**Which thickness of a film with (110) faces gives InAs (zinc blende) the required minimum direct gap**

PBE calculations in VASP locate the thickness of a film with (110) faces that gives InAs (zinc blende) a minimum direct gap of 0.31 eV, within 0.06 eV. The setup permits calculations at 4.4, 8.8, 13.1 and 17.5 Å and at no other settings.

At 8.8 Å, the first run yields 0.79 eV.
With the value too high and only one run done, we test 17.5 Å to find the direction. It returns 0.33 eV.
The result lies within the tolerance, which ends the search after two runs.